Matching of a target minimum direct gap within a set of crystals that contain indium

Among 16 crystals that contain indium, the one with a minimum direct gap of 3.258 eV, within 0.100 eV, is sought. The minimum direct gap is calculated for one candidate at a time with HSE03 in the unnamed code. The structures used here were obtained from a previous relaxation with PBEsol. For all candidates, the mean atomic mass is available beforehand. The values are listed below.

```
candidate,structure,mean atomic mass (u)
Sc2AlInN4,R-3m,35.97
YAl2InN4,I-4m2,39.21
Sc2InF9,Cmmm,31.31
CuInS2,P-4m2,60.62
Cs2YInBr6,Fm-3m,94.90
Sc3InN4,I4/mmm,38.21
Sc4InN5,C2/m,36.47
Sc4Al2GaInN8,P2/m,33.15
AlIn5AsP5,P3m1,69.24
AlIn2As3,P3m1,80.23
ZnIn2O4,spinel,51.29
Sc3AlInN5,Cm,34.67
In5As3P2,R3m,86.08
AlIn2As3,Imm2,80.23
Sc4InN5,I4/m,36.47
Al4GaIn7N12,P3m1,47.89
```

Earlier results for crystals that contain indium show that those with a higher mean atomic mass mostly have a smaller minimum direct gap. This was used to guide the choice of candidates.

For Sc4InN5 (C2/m), the first candidate, the minimum direct gap is calculated to be 2.186 eV.

Since the value is too low, the search moves to a lower mean atomic mass. For Sc2InF9, with 31.31 u, 7.983 eV is obtained.

Based on a straight line through the last two values, the target lies at a mean atomic mass of approximately 35.52 u. The closest candidate not yet calculated is Sc2AlInN4, at 35.97 u, and its result is 3.187 eV.

This is within the tolerance of the target, 3.258 eV, and this crystal is therefore identified as the one sought. The search ended after three runs.